Worked exercise: using PBEsol in GPAW 26.7.0, determine the biaxial strain in the (0001) plane for which the volume per atom of Si2GeC (P3m1) equals 16.5 Å³ to within 0.1 Å³. The settings at which a run can be made are 0, +1, +2 and +3 %, and none besides.

At 0 % the calculation gives 15.7 Å³. Our value is too low at this stage. Since stretching a crystal usually gives it more volume, the next setting to try is +1 %, and it gives 15.9 Å³. We moved in the right direction but fell short, and the next run is therefore at +2 %. It yields 16.2 Å³. A linear estimate from the last two runs puts the target at roughly +3.0 %. The nearest setting we can use is +3 %, and there the result is 16.5 Å³. This is within the tolerance, so the search stops here.